Selection of a crystal with a chosen ionisation energy from films that contain silicon

The goal is a crystal with an ionisation energy of 6.801 eV, within 0.100 eV, from among 15 films that contain silicon. Each candidate is computed separately using PBEsol in VASP.

The mean nearest-neighbour distance of each candidate is known from earlier calculations and is listed below.

| candidate | crystal structure | film | mean nearest-neighbour distance (Å) |
|---|---|---|---|
| TiSiO4(100) | Cmmm | 6.2 Å | 1.75 |
| SrCaSi(001) | Pnma | 13.5 Å | 3.03 |
| Mg5Si5Sb2As8(11-20) | – | 10 Å, Sb at the surface | 2.40 |
| Si3Br(111) | – | 9 Å, H-capped, Br at the surface | 2.29 |
| Mg6SiGe2(001) | Immm | 13.5 Å | 2.72 |
| AlInSi2O7(001) | – | 9 Å, In at the surface | 1.67 |
| TiSiC2(10-10) | P6_3mc | 14.0 Å | 1.90 |
| Mg2Si3GeN6(110) | – | 10 Å, Ge at the surface | 1.79 |
| NbSiC2(11-20) | P6_3mc | 6.4 Å | 1.88 |
| Sc2TiSiO7(010) | Cm | 13.0 Å | 1.78 |
| Mg2SiSnO6(100) | – | 10 Å, Sn at the surface | 1.86 |
| CaLi4MgSi2(11-20) | R3m | 6.7 Å | 2.62 |
| Si3SnC4(11-20) | P3m1 | 8.0 Å | 1.87 |
| Si4C(100) | I-4m2 | 3.5 Å | 2.03 |
| SiO2(001) | rutile | 6.7 Å | 1.71 |

In earlier results for films that contain silicon, the mean nearest-neighbour distance and the ionisation energy mostly move in opposite directions: a larger mean nearest-neighbour distance comes with a lower ionisation energy. The search uses this.

The search starts with TiSiC2(10-10), which gives 4.896 eV.

Since the value is too low, the search moves to a smaller mean nearest-neighbour distance. SiO2(001), with 1.71 Å, gives 6.836 eV.

The result matches the target of 6.801 eV within the tolerance. This crystal is the one looked for.